Which of 10 crystals that contain silicon has a band gap of 4.77 eV, within 0.20 eV, is examined here with PBE0@PBE in GPAW, the band gap being calculated for one candidate at a time. The crystal structures had previously been relaxed with PBEsol.

For all candidates the mean atomic mass is available beforehand, as given below.

```
candidate  structure  mean atomic mass (u)
Si5SnC6         P31m                  27.6
SiGeO4        Pmn2_1                  27.5
Na4SiCS6          C2                  27.0
LiSiBSe4         I-4                  51.7
SiSnPb2O8         P2                  57.4
Hf2SiSnO8       Immm                  52.6
SiO2          C222_1                  20.0
SiO2        P6_3/mmc                  20.0
SiGe2SnO8         P2                  35.0
SiGe3            R3m                  61.5
```

Among crystals that contain silicon, a higher mean atomic mass has been found in earlier results to go mostly with a smaller band gap, and the selection was guided accordingly.

For SiGeO4, the first crystal calculated, the band gap comes out as 5.62 eV. The result lies above the target. Accordingly, SiGe2SnO8, whose mean atomic mass of 35.0 u is higher, is calculated next and gives 4.79 eV. The candidate meeting the target is SiGe2SnO8, with 4.79 eV.